# Searching crystals of space group Cmmm for a given Debye temperature

Among 15 crystals of space group Cmmm, I looked for one with a Debye temperature of 375.56 K, give or take 10.00 K. Each candidate was calculated separately with PET-OMat-S in UPET. For each candidate, the mean nearest-neighbour distance is already available from earlier calculations:

```
candidate,mean nearest-neighbour distance (Å)
TaCo2Mo,2.6558
Ta3NbC4,2.2330
Ge4SeS3,2.7296
Mn2Fe2N,1.8979
Cs2Pb2BrCl5,3.0618
Zr2HfN3,2.2717
Co2PtRh,2.6265
CrNi5,2.4599
Y2MgNiAu,2.8250
CdCoF4,2.0920
Al6CuPt3Ir2,2.6455
CoRu,2.5454
NbWSi2Ge2,2.6978
Al6CoRh5,2.5547
MnFe6Pt,2.4675
```

Among crystals of space group Cmmm, the earlier data show mean nearest-neighbour distance and Debye temperature mostly moving in opposite directions: a larger mean nearest-neighbour distance usually means a lower Debye temperature. The choice of candidates follows that.

Al6CoRh5 comes first, at 482.98 K. That's too high, so next is a crystal with a larger mean nearest-neighbour distance: Y2MgNiAu, at 2.8250 Å. It gives 224.92 K. Going by a straight line through the last two results, the target sits at roughly 2.6672 Å in mean nearest-neighbour distance. Next is TaCo2Mo (2.6558 Å), the closest match left, at 348.59 K. Drawing a straight line through the previous two points, the target should be near a mean nearest-neighbour distance of 2.6189 Å. The nearest remaining candidate is Co2PtRh, at 2.6265 Å, which gives 384.65 K. It's within the tolerance, so this is the one. Total: four runs.